We vary the biaxial strain in the (001) plane for HfSiO4 (I-4m2). The goal is a minimum direct gap of 5.960 eV, within 0.010 eV. The calculations use HSE06@PBE in GPAW. Structure relaxation was done separately, with LDA. The runs are limited to -1.5, -0.75, 0, +0.75 and +1.5 %.

The first setting tried is +0.75 %. It yields 5.911 eV. The value falls short of the target. A second run is needed to see the trend. At 0 % we get 5.861 eV. By a straight line through the last two points, the target lies at about +1.49 %. We run at +1.5 %, the nearest setting. This gives 5.960 eV. This value is close enough to the target. No further runs are needed.